This search seeks the biaxial strain in the (110) plane for which the mean nearest-neighbour distance of Ba2TiTaO6 (P4/mmm) equals 2.1540 Å within 0.0020 Å. All runs are PBEsol calculations in VASP 6.6.1. Only the settings -3, -2, -1 and 0 % are available for calculation.

The search starts at 0 %, which gives 2.1822 Å. The search has so far given a value that is too high. We used the fact that stretching a crystal usually moves its atoms apart to choose the next setting. That setting is -2 %. The result is 2.1533 Å. The deviation from 2.1540 Å is within the tolerance. In total, the search took two runs.